The question is at which shear strain between [11-20] and [0001] the c-axis lattice thermal conductivity at 300 K of BN (wurtzite) reaches 623.5 W/(m K), within 0.5 W/(m K). Calculations with PET-OMAD-S in UPET answer it. Runs are possible only at the following settings: 0, +0.75, +1.5 and +2.25 %.

The first setting is 0 %. It yields 632.3 W/(m K).

The first run used a setting at one end of the range. Its result was too high. Only settings on one side now remain. The next run uses +1.5 %. It gives 626.7 W/(m K).

A linear estimate from the last two runs gives about +2.36 %. The closest setting available is +2.25 %. The run there gives 623.2 W/(m K).

The tolerance is met. The search concludes with three runs in total.

The table below lists all runs described above, in the order in which they were made.

```
strain (%)	c-axis lattice thermal conductivity at 300 K (W/(m K))
0	632.3
1.5	626.7
2.25	623.2
```